Which of 12 crystals that contain scandium has a bulk modulus of 169 GPa, within 5 GPa? The bulk modulus is calculated for one candidate at a time, with PET-OMAD-S in UPET. Earlier calculations give the volume per atom of each candidate. The table lists these values.

| candidate | structure | volume per atom (Å³) |
|---|---|---|
| ScVSiGe | Pmc2_1 | 15.507 |
| ScInN2 | C2/m | 11.875 |
| Sc2GaCu | P4/mmm | 17.460 |
| ScAl2InN4 | P2/m | 10.049 |
| Sc3GaC | Pm-3m | 17.409 |
| Sc2AlGaIn2N6 | Cm | 13.355 |
| Sc3AlN4 | Imm2 | 12.350 |
| ScNbB4 | P6/mmm | 9.347 |
| ScBN2 | P4/mmm | 9.120 |
| YScN2 | C2/m | 12.758 |
| ScAlPd2 | Heusler | 15.661 |
| LiScAl6 | Fm-3m | 16.575 |

Among crystals that contain scandium, a larger volume per atom mostly goes with a lower bulk modulus. This follows from earlier results and guides the search.

We start with ScBN2, which gives 233 GPa.

Since the value is too high, we move to a larger volume per atom. The candidate is Sc3AlN4 (12.350 Å³), which gives 169 GPa.

This crystal meets the target. The search took two runs.